# Screening of crystals that contain indium for band gap

Which of 9 crystals that contain indium has a band gap of 1.3 eV, within 0.1 eV? The band gap is calculated for one candidate at a time with rev-vdW-DF2 in CP2K 2026.2.

From earlier calculations, the candidates have the following formation energies.

| candidate | structure | formation energy (eV/atom) |
|---|---|---|
| ScInN2 | P3m1 | −0.900 |
| GaIn2 | P-62m | 0.029 |
| ScInN2 | Cmmm | −0.957 |
| InBN2 | Pmmn | −0.075 |
| InN | rock salt | 0.153 |
| AlGaIn2Te4 | P3m1 | −0.341 |
| In2TeS2 | C2 | −0.470 |
| Al5InN6 | P3m1 | −1.297 |
| Al3In2B3N8 | Pm | −0.775 |

Candidates are selected according to a trend among crystals that contain indium: earlier results show that a higher formation energy mostly goes with a smaller band gap. Starting with InBN2, the result is 0.6 eV. Too low, so the search turns to a lower formation energy, choosing In2TeS2 (−0.470 eV/atom), which gives 0.0 eV. Contrary to the rule of thumb, In2TeS2 departs further from the target, showing that formation energy does not decide alone. Since the value is too low, Al5InN6 follows, with its lower formation energy of −1.297 eV/atom. The result is 1.4 eV. This crystal meets the criterion, and the search concludes after three runs.